# Which of the crystals of space group R3m has the desired elastic constant C13?

Out of 11 crystals of space group R3m, we look for a crystal whose elastic constant C13 comes to 93.53 GPa, allowing 3.00 GPa. Its elastic constant C13 is computed candidate by candidate with MACE-MPA-0 in MACE. Each candidate's mean nearest-neighbour distance is available from earlier calculations, and the table that follows sets these values side by side.

```
candidate     mean nearest-neighbour distance (Å)
Al2In3BiAs4                                 2.605
MgAl3GaCuO8                                 1.945
Fe4CoNi3                                    2.527
Cu2SiGeAs2S2                                2.276
Co2NiRu                                     2.498
HfTaVC2                                     2.167
Cu3AgPd2Sn2                                 2.668
CoNiSi2Bi2                                  2.556
Al2AsP                                      2.403
La2AgIrSb2                                  2.799
GeSnC3                                      1.928
```

For crystals of space group R3m, earlier results suggest that the mean nearest-neighbour distance and the elastic constant C13 tend to move in opposite directions: a larger mean nearest-neighbour distance mostly comes with a lower elastic constant C13. This guides the choice of candidates. The first candidate is CoNiSi2Bi2, and its elastic constant C13 comes out as 86.19 GPa. Being below the target, the result points toward a smaller mean nearest-neighbour distance, so we calculate Co2NiRu (2.498 Å) and find 114.51 GPa. If the last two results are joined by a straight line, the target falls at a mean nearest-neighbour distance of about 2.541 Å. The nearest candidate still available is Fe4CoNi3, at 2.527 Å, with a result of 94.63 GPa. This is within the tolerance around the target of 93.53 GPa, so the crystal sought has been found.